**Choosing from films with (001) faces by surface energy**

The question is which of 11 films with (001) faces has a surface energy of 2.32 J/m², within 0.08 J/m². The surface energy is calculated with rigid-ion Morse in LAMMPS, one candidate at a time.

Earlier calculations already give the mean nearest-neighbour distance of every candidate. They are listed below.

\begin{tabular}{lrrr}
\hline
candidate & crystal structure & film & mean nearest-neighbour distance (Å) \\
\hline
MgSiO3(001) & C2/c & 7.4 Å & 1.67 \\
NiO(001) & rock salt & 6.3 Å & 2.09 \\
SrO(001) & rock salt & 10.4 Å & 2.57 \\
LiAlO2(001) & P4\_12\_12 & 4.7 Å & 1.72 \\
Al4SiO8(001) & C2/m & 22.1 Å & 1.73 \\
GeSnO4(001) & P2\_1/c & 7.4 Å & 1.84 \\
Ba2MnO3(001) & C2/c & 12.7 Å & 2.26 \\
SrSnO3(001) & Pnma & 8.6 Å & 2.10 \\
Ba2ZrO4(001) & I4/mmm & 6.7 Å & 2.34 \\
ZnSn2O5(001) & Cmcm & 15.6 Å & 1.97 \\
MgZr2O5(001) & Cmcm & 15.6 Å & 2.02 \\
\hline
\end{tabular}

Earlier results for films with (001) faces point to a rule that holds for most of them: a larger mean nearest-neighbour distance goes with a lower surface energy. The candidates were picked on that basis. First candidate: SrSnO3(001), giving 1.70 J/m². Too low. I moved to a smaller mean nearest-neighbour distance with GeSnO4(001) (1.84 Å), which gives 2.16 J/m². A straight line through the last two results puts the target at a mean nearest-neighbour distance of about 1.75 Å. Of those left, Al4SiO8(001) comes nearest (1.73 Å), and it gives 2.61 J/m². The search is finished without a match. Going by the results so far and the rule that guided the search, the mean nearest-neighbour distance of the wanted crystal should lie between 1.73 Å and 1.84 Å, and none of the untried candidates lies in that range. The closest result was that of GeSnO4(001), at 2.16 J/m². This took three runs in total.